Target: a mean nearest-neighbour distance of 2.19 Å for BaSr2Sn3O9 (P4/mmm), within 0.01 Å. Variable: biaxial strain in the (001) plane. Method: MACE-MPA-0 in MACE. Runs are possible only at the following settings: -3, -1.5, 0, +1.5 and +3 %.

Run 1 is made at 0 %. Result: 2.23 Å. −1.5 % is chosen next because the value so far is too high and stretching a crystal usually moves its atoms apart. It gives 2.21 Å. A straight line through the last two runs reaches the target at about −3.0 %. The nearest available setting is −3 %, which gives 2.19 Å. That lies within the tolerance, so no further run is needed. Total: three runs.